Which of the crystals of space group P6_3/mmc has the wanted band gap

The question is which of 10 crystals of space group P6_3/mmc has a band gap of 2.1 eV, within 0.2 eV. The band gap is calculated for one candidate at a time, with r2SCAN in the unnamed code.

The following table lists the formation energy of the candidates. Each value is taken from earlier calculations.

```
candidate  formation energy (eV/atom)
LiScO2                        -3.0791
BaCu                          -0.0405
MgS2                          -1.0225
Ga2Re                          0.3095
LiLaO2                        -2.9255
Ta2Al3Ni                      -0.5330
Ti2In                         -0.1908
NbIr3                         -0.6777
RbNiCl3                       -1.5826
LiYO2                         -3.0679
```

Earlier results for crystals of space group P6_3/mmc show a pattern. Those with a higher formation energy mostly have a smaller band gap. This guides our choice among them.

1. First, LiYO2 is calculated. Its band gap is 3.9 eV.
2. The value lies above the target. So the next candidate should have a higher formation energy. We take RbNiCl3, whose formation energy is -1.5826 eV/atom. The result is 2.2 eV.

This crystal meets the target within the tolerance. No further candidates are needed.